A target maximum atomic spin moment of 1.93 μB, with a tolerance of 0.01 μB, is set for Nb3VO8 (Cmmm). The required strain along [001] under uniaxial stress is located by calculations with PBEsol in VASP 6.6.1. Runs are restricted to -1.2, 0, +1.2 and +2.4 %.

The search is started at 0 %, where 1.84 μB is obtained. The value falls short of the target. Since the direction is not known from a single run, a second run is made at -1.2 %, giving 1.78 μB. The last step went the wrong way, so +1.2 %, on the other side, is run next. It gives 1.88 μB. By linear estimate, the target should be reached at about +2.4 %. The next run is therefore made at +2.4 %, which gives 1.92 μB. The tolerance is met, and the search is concluded after four runs.